This search looks for the biaxial strain in the (001) plane at which the mean nearest-neighbour distance of B4SbAs3 (Cm) equals 2.060 Å, with a tolerance of 0.002 Å. The calculations are done with PBEsol in Quantum ESPRESSO 7.5. The accessible settings are limited to -3, -2, -1 and 0 %.

At 0 %, the starting point, the result is 2.084 Å.

The current result is too high, and stretching a crystal usually moves its atoms apart. This points to -2 % as the next setting. The run there gives 2.060 Å.

The search ends here, after two runs. The result is within the tolerance.